### Target mean nearest-neighbour distance of Ta2C (CdI2 type): determination of the biaxial strain in the (0001) plane

Target: a mean nearest-neighbour distance of 2.1522 Å for Ta2C (CdI2 type), within 0.0020 Å, set by biaxial strain in the (0001) plane. Runs use PBEsol in the unnamed code. Runs can be performed at -3.6, -2.4, -1.2 and 0 % and at no other setting.

Starting at 0 % gives 2.1778 Å. With the value too high and given that stretching a crystal usually moves its atoms apart, the next run uses -1.2 %. It gives 2.1670 Å.

A straight line through the last two runs reaches the target at about -2.8 %. The nearest available setting, -2.4 %, gives 2.1565 Å. The last step fell short in the right direction, so -3.6 %, further on, comes next: 2.1465 Å. No setting meets the tolerance. The target 2.1522 Å lies between the results for -3.6 % and -2.4 %, but neither is close enough. The nearest is -2.4 %, with 2.1565 Å. Linear interpolation reaches the target at about -2.9 %.